# The estimated Vickers hardness of crystals of two elements and the search for a target value

Which of 10 crystals of two elements has an estimated Vickers hardness of 28 GPa, within 1 GPa? To answer this, we run PBEsol+D3(BJ) calculations in SIESTA, one candidate at a time. The table below lists the bulk modulus for each candidate, taken from earlier calculations.

```
candidate	bulk modulus (GPa)
AlSb (zinc blende)	58.0
SiC (P6_3mc)	224.7
InSb (zinc blende)	46.5
InP (zinc blende)	69.0
InAs (Pa-3)	61.0
GaAs (wurtzite)	71.3
InP (wurtzite)	69.3
GaP (wurtzite)	86.3
SiC (wurtzite)	224.5
GaN (wurtzite)	183.9
```

Among crystals of two elements, a higher bulk modulus mostly goes with a higher estimated Vickers hardness, according to earlier results. This guides which candidate I pick next.

We begin the search with AlSb. Its estimated Vickers hardness comes out as 4 GPa.

This is below the target, so we pick a crystal with a higher bulk modulus next: SiC (wurtzite), with a bulk modulus of 224.5 GPa. It gives 28 GPa.

The result falls within the tolerance, so this is the crystal the search is after.